Screening of point defects in crystals that contain nitrogen by substitution energy

Among 11 point defects in crystals that contain nitrogen, a crystal with a substitution energy of 7.50 eV, within 0.40 eV, is sought. Calculations with MACE-MPA-0 in MACE are carried out for one candidate after another. Listed below, for each candidate, is the change in volume per atom as obtained in earlier calculations.

```
candidate	crystal structure	defect	change in volume (%)
Li5NCl2	R-3m	O-doped, cell of 32 atoms	-1.23
Sc2GaN3	Immm	O-doped, cell of 30 atoms	0.38
ScAl2InN4	Pm	C-doped, cell of 32 atoms	0.70
Ga2InN3	P3m1	Mg-doped, cell of 36 atoms	0.51
B6PN5	Cm	O-doped, cell of 36 atoms	-0.04
AlIn5N6	P3m1	S-doped, cell of 48 atoms	2.40
Zr3CN2	P-3m1	Sc-doped, cell of 24 atoms	-0.55
Sc5InSbN5	P3m1	Zn-doped, cell of 36 atoms	1.70
Si3N4	P31c	Ge-doped, cell of 28 atoms	6.77
Si5GeN8	I-4	Bi-doped, cell of 56 atoms	3.15
TaNbN2	Pmm2	Se-doped, cell of 24 atoms	5.24
```

Among point defects in crystals that contain nitrogen, a larger change in volume per atom has mostly been found together with a higher substitution energy in earlier results, and the selection was guided accordingly.

1. For the first candidate, Zn-doped Sc5InSbN5, a value of 4.34 eV is found.
2. Since the value is too low, a candidate with a larger change in volume per atom is chosen. Bi-doped Si5GeN8 (3.15 %) gives 5.72 eV.
3. A straight line through the last two results puts the target at a change in volume per atom of about 5.02 %. Of the remaining candidates, Se-doped TaNbN2 comes closest with 5.24 %, and it gives 4.50 eV.
4. Contrary to the rule of thumb, Se-doped TaNbN2 lies further from the target. The change in volume per atom alone therefore does not decide the result, and the search goes on. A crystal with a larger change in volume per atom is required, as the last value is too low. Ge-doped Si3N4, whose change in volume per atom is 6.77 %, yields 7.23 eV.

The target of 7.50 eV is matched within the tolerance by this crystal, and the search was closed after four runs.